The aim was a maximum gap near the Fermi level of 1.94 eV for Al4GaInN6 (Cm), within 0.06 eV, by adjusting the share of N replaced by S. All runs were PBE calculations in Quantum ESPRESSO. Bear in mind that the only settings available for runs are 0, 5.56, 8.33 and 16.67 %.

The first run, at 8.33 %, gave 1.55 eV. That is below the target. To see which way the value moves, a second run was needed, and at 16.67 % it gave 1.17 eV. The result got worse rather than better, so I tried the opposite direction with a run at 0 %, which gave 2.28 eV. A straight line through the last two runs reaches the target at about 5.1 %. The nearest available setting is 5.56 %, which gave 1.92 eV. That falls within the tolerance, so no further runs were needed.